Using GPAW with PBE, we change the thickness of a film with (001) faces for Ta (bcc) until its mean nearest-neighbour distance lies within 0.0010 Å of 2.7952 Å. Only 6.6, 10, 13.3 and 16.6 Å are available as settings for the runs.

Starting point: 13.3 Å, giving 2.8134 Å.
The value is too high, and with only one run the direction is open, so a second run is made at 10 Å. Result: 2.7974 Å.
The change helped but was not enough. At 6.6 Å, further along, the result is 2.7950 Å.
That meets the target 2.7952 Å within the tolerance. Search complete after three runs.

The table lists all runs described above in the order in which they were made.

```
thickness (Å)  mean nearest-neighbour distance (Å)
13.3                                        2.8134
10                                          2.7974
6.6                                         2.7950
```